For BaTiO3 (cubic perovskite), the strain along [111] under uniaxial stress is varied until the mean nearest-neighbour distance comes to 2.177 Å, within 0.001 Å. The calculations use PBE in VASP. No settings other than -1, 0, +1 and +2 % can be run.

Run 1, at 0 %: 2.184 Å.
Because stretching a crystal usually moves its atoms apart, a value that is too high calls for a move toward -1 %. That run gives 2.177 Å.
This is within the tolerance, and the search ends after two runs.